We seek a crystal among 12 crystals that contain niobium with a formation energy of -1.7750 eV/atom, within 0.0600 eV/atom. The formation energy is computed for one candidate at a time. The calculations use PBEsol in VASP 6.6.1. The mean nearest-neighbour distances below are taken from earlier calculations, one per candidate.

```
candidate    structure  mean nearest-neighbour distance (Å)
Ti3NbSi8          C222                               2.5274
NbCu3Se4         I-42m                               2.3899
Nb2AlCo7Mo3        R3m                               2.4415
TaNbP2           P-3m1                               2.5113
TiNbRu6         P4/mmm                               2.6922
NbPd3           I4/mmm                               2.7412
TaNb2N3          P-3m1                               2.1813
NbAlNi2        Heusler                               2.5649
Sc2TaNbAg4        Pmm2                               2.8791
Ba2NbRuO6       P4/mmm                               2.1480
ZrTaNb5N7           Cm                               2.1640
NbCo2Ir         P4/mmm                               2.6093
```

Earlier results for crystals that contain niobium show a pattern. Those with a larger mean nearest-neighbour distance mostly have a higher formation energy. This guides the choice.

We start with NbAlNi2. The result is -0.4579 eV/atom. Too high. The next candidate needs a smaller mean nearest-neighbour distance. We take ZrTaNb5N7, at 2.1640 Å. The result is -1.3156 eV/atom. This is too high. So a crystal with a smaller mean nearest-neighbour distance comes next. That is Ba2NbRuO6, with a mean nearest-neighbour distance of 2.1480 Å. It gives -2.5382 eV/atom. Result: no crystal found. According to the rule that guided the search, the mean nearest-neighbour distance should fall between 2.1480 Å and 2.1640 Å. The untried candidates all lie outside this range. The nearest value came from ZrTaNb5N7, with -1.3156 eV/atom. In total, three runs were made.